The aim is to locate the pressure for which the lattice parameter c of In2TeSe (R3m) comes to 24.22 Å within 0.07 Å, using PET-OMat-S+D3(BJ) in UPET. The calculations can only be done at 0, 2, 4 and 8 GPa, not at values in between.

The search begins at 2 GPa, which gives 24.59 Å.

Because pressure usually shortens the lattice parameters, a result that is too high points toward 8 GPa. Running that setting gives 23.84 Å.

From a straight line through the last two runs, the target should be met at around 5.0 GPa. The closest setting is 4 GPa, and it gives 24.23 Å.

That is within the tolerance of the target, so the search stops here.